## Matching a target band gap within a set of crystals that contain silicon

Among 11 crystals that contain silicon, we look for one with a band gap of 2.79 eV within 0.20 eV, calculating the band gap with r2SCAN0 in VASP 6.6.1 for one candidate at a time. We use crystal structures that were relaxed beforehand with PBEsol.

The mean atomic mass of each candidate is already known and appears in the following table.

| candidate | structure | mean atomic mass (u) |
|---|---|---|
| ZrHfSiO6 | P2 | 43.75 |
| HfTi2Si3O12 | P1 | 30.58 |
| Ti2Pt2SiGe | P-4m2 | 97.77 |
| Ba2SiGeO6 | P2_1 | 47.14 |
| Si3Bi4O12 | I-43d | 58.53 |
| HfSiO4 | I4_1md | 45.10 |
| TiSiC2 | R3m | 24.99 |
| Si3Sb4O12 | I-43d | 40.17 |
| BaSiO3 | P2_12_12_1 | 42.68 |
| Cs2SiTe4 | P-1 | 114.90 |
| Si3GeO8 | Pmmm | 23.74 |

Earlier results for crystals that contain silicon show that those with a higher mean atomic mass mostly have a smaller band gap. This guides the choice of candidates.

For the first candidate, Si3GeO8, the calculation yields 7.36 eV. Since the result is too high, the next candidate has a higher mean atomic mass. We choose Cs2SiTe4 (114.90 u) and obtain 2.78 eV. This crystal meets the target of 2.79 eV, and the search stops.